The task is to find, among 10 crystals that contain sodium, a crystal whose minimum direct gap is 4.31 eV, allowing a deviation of 0.20 eV. We calculate the candidates one after another with PBEsol in Quantum ESPRESSO. The table below lists the mean nearest-neighbour distance of each candidate, as known from earlier calculations.

| candidate | structure | mean nearest-neighbour distance (Å) |
|---|---|---|
| Na3AlF6 | Fm-3m | 2.04 |
| NaScS2 | R-3m | 2.64 |
| Na3AgO | Pm-3m | 2.49 |
| K3NaS2O8 | P-3m1 | 1.80 |
| NaBr | Cmcm | 2.92 |
| Na2SrSnS4 | I-42m | 2.56 |
| NaCaSb | P4/nmm | 3.08 |
| NaLaTi2O6 | P4/mmm | 2.08 |
| Na2PtH6 | Fm-3m | 1.85 |
| NaNbS2 | P6_3/mmc | 2.56 |

For crystals that contain sodium, earlier results suggest a simple rule: where the mean nearest-neighbour distance is larger, the minimum direct gap is mostly smaller. We let this rule guide the search.

We begin with NaScS2. Its minimum direct gap comes out as 2.40 eV. Since the value is too low, the next candidate should have a smaller mean nearest-neighbour distance. We take NaLaTi2O6 (2.08 Å) and find 2.16 eV. This is a step in the wrong direction, although the rule of thumb suggested otherwise. The mean nearest-neighbour distance is clearly not all that counts, as the case of NaLaTi2O6 shows. We are below the target, so we look for a smaller mean nearest-neighbour distance. The choice falls on Na2PtH6, with 1.85 Å, which gives 4.18 eV. This crystal therefore meets the target of 4.31 eV, and the search is complete. It took three runs.